For Li2AuSb (F-43m), the strain along [111] under uniaxial stress was sought at which the volume per atom equals 17.22 Å³ to within 0.01 Å³, using VASP with PBEsol. No settings other than 0, +0.8, +1.6 and +2.4 % are accessible in the calculations.

At +0.8 %, the first calculation yielded 17.31 Å³. As the result is too high and stretching a crystal usually gives it more volume, the search was moved accordingly. With 0 %, 17.22 Å³ was obtained. The required value of 17.22 Å³ is reproduced within the tolerance. No further settings were tried.